## TiO2 (P4_2/mnm): band gap controlled by strain along [001] under uniaxial stress

At which strain along [001] under uniaxial stress does TiO2 (P4_2/mnm) attain a band gap of 2.932 eV, to within 0.008 eV? This was determined from G0W0@PBE calculations performed with VASP 6.6.1. The crystal structures had previously been relaxed with PBE. Calculations are available only at the following settings: -1.2, 0, +1.2 and +2.4 %.

The first run, at +2.4 %, gives 2.909 eV.

A value below the target at the limiting setting restricted the search to the settings on the opposite side. Accordingly, 0 % was chosen for the second run, and it gave 3.005 eV.

The target lies between the results at 0 % and +2.4 %, so the next run was made at +1.2 %. It gives 2.951 eV.

The search ends without a setting that meets the tolerance. The target of 2.932 eV falls between the results obtained at +1.2 % and +2.4 %, which are adjacent among the available settings. The nearest value, 2.951 eV, belongs to +1.2 %. A straight line between the two results would reach the target at about +1.7 %.